Which of 12 crystals that contain silicon reaches a formation energy of -0.67 eV/atom, within 0.10 eV/atom? We compute candidates one by one using PBE+U in VASP 6.6.1. Each candidate comes with a known mean atomic mass, as follows:

| candidate | structure | mean atomic mass (u) |
|---|---|---|
| Mg3CoSi2O8 | Imma | 23 |
| Li2FeSiO4 | Pmn2_1 | 20 |
| Ni2SiO5 | Cmc2_1 | 28 |
| MgFe3Si2O8 | C2/m | 27 |
| SrCrSi2O7 | Cmcm | 28 |
| Eu2Tb3Si3B | P6_3/mcm | 97 |
| LaMnSi2O7 | Cmme | 33 |
| Mn4AlSiO8 | P-1 | 29 |
| NaVSi2O6 | C2/c | 23 |
| FeCuSiO4 | Pnma | 30 |
| EuSiAs | Pnma | 85 |
| Eu2PdSi3 | P6/mmm | 82 |

Among crystals that contain silicon, a higher mean atomic mass mostly goes with a higher formation energy, according to earlier results. The search uses this to pick candidates.

1. The calculation for Mn4AlSiO8, our first pick, gives -2.53 eV/atom.
2. We need a higher value and turn to Eu2PdSi3, with a higher mean atomic mass of 82 u. It returns -0.68 eV/atom.

That settles it. This crystal is the one sought, found after two runs.